We want to find the biaxial strain in the (100) plane at which Al2GaAs2P (Imm2) has a mean nearest-neighbour distance of 2.387 Å, give or take 0.002 Å. To find it, we run r2SCAN calculations in VASP 6.6.1. The available settings are limited to -3, -2, -1 and 0 %.

At -2 %, the first calculation yields 2.373 Å. Our current value is too low, and stretching a crystal usually moves its atoms apart. The search therefore moves to -1 %, which gives 2.386 Å. The result falls within the tolerance, so the search is finished after two runs.